We now ask which of 12 point defects in crystals that contain aluminium has a substitution energy of 1.78 eV, within 0.10 eV. The substitution energy is calculated with r2SCAN in VASP 6.6.1, one candidate at a time.

The table below summarizes the change in volume per atom of each candidate, taken from earlier calculations.

| candidate | crystal structure | defect | change in volume (%) |
|---|---|---|---|
| TiAl6Mo | C2/m | Cd-doped, cell of 24 atoms | 1.56 |
| Al2GaN3 | C222 | C-doped, cell of 24 atoms | 1.27 |
| AlAg | Pm | Si-doped, cell of 32 atoms | -0.19 |
| AlIn5N6 | P3m1 | C-doped, cell of 36 atoms | 0.41 |
| AlBN2 | P3m1 | Si-doped, cell of 36 atoms | 2.29 |
| ZnAlGaS4 | I-4 | Bi-doped, cell of 35 atoms | 4.81 |
| TiAl6W | C2/m | Ga-doped, cell of 24 atoms | 0.00 |
| TiTaAl6 | Cmmm | Sn-doped, cell of 32 atoms | 1.44 |
| Al5Mo | P6_322 | Ga-doped, cell of 36 atoms | 0.08 |
| AlCuPt2 | P4/mmm | Ge-doped, cell of 32 atoms | 0.40 |
| BaAl4 | I4/mmm | Si-doped, cell of 25 atoms | -0.90 |
| BaAl9Fe2 | P6/mmm | Mn-doped, cell of 24 atoms | 1.68 |

In earlier results for point defects in crystals that contain aluminium, crystals whose change in volume per atom is larger mostly have a substitution energy that is higher. This gives us a reasonable order in which to try the candidates.

For Si-doped BaAl4, the first crystal we calculate, the substitution energy is 0.01 eV. That lies below the target, so we look for a larger change in volume per atom. The choice is C-doped Al2GaN3, whose change in volume per atom is 1.27 %, and the result is 4.38 eV. The last two results give a linear estimate. The target should lie at a change in volume per atom of about -0.02 %. Among those left, Ga-doped TiAl6W is closest at 0.00 %. It yields 0.12 eV. From a linear estimate based on the last two runs, the target should lie at a change in volume per atom near 0.49 %. The closest candidate left is C-doped AlIn5N6, with 0.41 %. Its result is 3.24 eV. A linear estimate gives a change in volume per atom of about 0.22 %. Among the remaining candidates, Ga-doped Al5Mo comes closest at 0.08 %. It gives 0.46 eV. We are below the target, and a crystal with a larger change in volume per atom comes next: Ge-doped AlCuPt2, at 0.40 %. Its result is 1.82 eV. This is close enough to the target, so we have found the crystal in question.